Finding the pressure for a set lattice parameter c in Cu3AsSe3S (R3m)

Here, HSE12s calculations in the unnamed plane-wave code locate the pressure that gives Cu3AsSe3S (R3m) a lattice parameter c of 9.402 Å to within 0.009 Å. Runs are possible at 0, 1, 2 and 4 GPa only.

Starting at 0 GPa, the calculation gives 9.453 Å. The current value is too high. It is known that pressure usually shortens the lattice parameters. This points the search to 2 GPa, and the run there gives 9.359 Å. By a linear estimate from the last two runs, the target lies at about 1.1 GPa. At the nearest setting, 1 GPa, the result is 9.403 Å. This result is close enough to 9.402 Å, and the search ends after three runs.

The following table gives all runs in the order in which they were made.

```
pressure (GPa),c (Å)
0,9.453
2,9.359
1,9.403
```